### Minimum direct gap of Zr3HfO8 (Pmm2) as a function of strain along [001] under uniaxial stress

The aim is to set the strain along [001] under uniaxial stress so that Zr3HfO8 (Pmm2) reaches a minimum direct gap of 4.13 eV, to within 0.01 eV. Calculations with LDA in SIESTA are used for this. Structural relaxation was done first, with PBEsol, not with the method used for the values here. Bear in mind that the runs are limited to -1.2, 0, +1.2 and +2.4 %.

To begin, we take 0 %. This yields 4.10 eV. That is too low. A second point is needed to see the trend. At −1.2 % the value is 3.96 eV. The last step was in the wrong direction. We try +2.4 % instead, on the other side, which gives 4.15 eV. Since the target falls between the values at 0 % and +2.4 %, we pick +1.2 % next. It yields 4.13 eV. The target is met, so the search finishes.